Target substitution energy in point defects in crystals that contain selenium

Which of 9 point defects in crystals that contain selenium has a substitution energy of 2.597 eV, within 0.090 eV? We calculate the substitution energy for one candidate at a time with r2SCAN in GPAW 26.7.0. Earlier calculations provide the change in volume per atom for all candidates, as listed here.

```
candidate   crystal structure                      defect  change in volume (%)
MgHgSe2                P6_3mc  Te-doped, cell of 32 atoms                   1.5
Be4Te3Se                P-43m  Bi-doped, cell of 32 atoms                   0.3
Li2Cu2TeSe               P4mm  As-doped, cell of 24 atoms                  -2.6
InCuSe2                 I-42d  Pt-doped, cell of 32 atoms                   0.7
Li2Se            antifluorite   I-doped, cell of 48 atoms                   2.0
Zn4TeSe3                P-43m   S-doped, cell of 32 atoms                  -2.4
Sb3AsSe3                  R3m   S-doped, cell of 28 atoms                  -1.3
LaY3Se4                 Pm-3m  Lu-doped, cell of 32 atoms                  -1.8
SnPb3Te3Se             P4/mmm  Bi-doped, cell of 32 atoms                   0.5
```

Among point defects in crystals that contain selenium, a larger change in volume per atom mostly goes with a higher substitution energy. Earlier results show this, and the search uses it. First we calculate As-doped Li2Cu2TeSe. The substitution energy is 0.412 eV. This is too low. So a crystal with a larger change in volume per atom is next: Pt-doped InCuSe2, with 0.7 %. It gives 1.500 eV. Below the target, so we move to a larger change in volume per atom. I-doped Li2Se has 2.0 % and gives 2.595 eV. The search is complete. This is the crystal it was looking for.